Electron affinity across films that contain aluminium

The aim is an electron affinity of 2.8 eV, within 0.1 eV, among 14 films that contain aluminium. Each candidate gets its own PBEsol+D3(BJ) calculation in GPAW. The geometries used here come from an earlier relaxation with r2SCAN. From earlier runs, the band gap of each candidate is as follows.

```
candidate,crystal structure,film,band gap (eV)
AlGa2As2P(010),Cm,5.9 Å,0.3
AlGaInN3(100),P2_1,9.8 Å,1.3
AlGaInAs3(10-10),P6_3mc,10.6 Å,0.8
Al2SbAs(11-20),R3m,10.5 Å,0.5
Al2GaAs2P(11-20),P3m1,4.0 Å,1.9
Al3GaIn2As3P3(010),Cm,18.2 Å,1.1
Al2O3(100),C2/m,11.5 Å,4.5
Al4GaP5(100),Imm2,7.8 Å,1.4
Al2InP3(11-20),P3m1,6.0 Å,0.6
Al3As2P(100),I-4m2,8.0 Å,1.2
AlN(10-10),P6_3/mmc,8.6 Å,1.9
AlBN2(11-20),P3m1,5.7 Å,2.4
AlIn2P3(010),Cc,10.5 Å,1.4
AlInSbP(11-20),R3m,6.4 Å,0.4
```

Within films that contain aluminium, earlier results mostly pair a larger band gap with a smaller electron affinity. The selection follows this.

A first calculation on AlGa2As2P(010) returns 5.0 eV.

Too high. Next is AlBN2(11-20), which has a larger band gap (2.4 eV), giving 2.7 eV.

Close enough to 2.8 eV. This crystal is the one, found after two runs.